# Matching a set work function within a group of films that contain germanium

Which of 9 films that contain germanium has a work function of 4.438 eV, within 0.020 eV? The work function is calculated for one candidate at a time, with PBEsol in VASP. For each candidate, the mean nearest-neighbour distance was calculated earlier. These values appear below.

| candidate | crystal structure | film | mean nearest-neighbour distance (Å) |
|---|---|---|---|
| SrNi2Ge2(101) | I4/mmm | 11.5 Å | 2.45 |
| ZrTiSi2Ge2(100) | C2 | 6.5 Å | 2.58 |
| Ni2SiGe(010) | P2_1/m | 5.1 Å | 2.26 |
| ZnCoRuGe(110) | F-43m | 4.1 Å | 2.48 |
| Hf2Ge(101) | I4/mcm | 10.2 Å | 2.73 |
| TiMoSi3Ge(100) | C2 | 8.3 Å | 2.52 |
| Ta3Si5Ge(001) | C2 | 19.8 Å | 2.57 |
| Ge2Sn3Sb5(100) | – | 15 Å, Ge at the surface | 2.93 |
| InAu2Ge3(311) | – | 8 Å, In at the surface | 2.60 |

Earlier results for films that contain germanium suggest a rule. A larger mean nearest-neighbour distance mostly comes with a smaller work function. Candidates were chosen with this in mind. The first calculation, for InAu2Ge3(311), gives 4.254 eV. This falls short of the target. ZnCoRuGe(110) is chosen next, since its mean nearest-neighbour distance of 2.48 Å is smaller. The result is 4.812 eV. The last two results define a straight line. It reaches the target near a mean nearest-neighbour distance of 2.56 Å. Ta3Si5Ge(001), with 2.57 Å, is closest. It yields 4.293 eV. A straight line through the last two results puts the target at a mean nearest-neighbour distance of about 2.54 Å. Of the remaining candidates, TiMoSi3Ge(100) comes nearest, with 2.52 Å. It gives 4.444 eV. The crystal meets the condition. The search took four runs.